At which biaxial strain in the (001) plane does the mean nearest-neighbour distance of TiCrCN (Pmmm) reach 2.079 Å, within 0.001 Å? We answer this with PET-OMat-S calculations in UPET. The available settings are -1.2, 0, +1.2 and +2.4 %. Runs at any other setting are not possible.

The first run, at 0 %, gives 2.089 Å.
We are above the target. To find the direction, we also run at +1.2 %. This gives 2.079 Å.
That is within the tolerance, so the search stops here.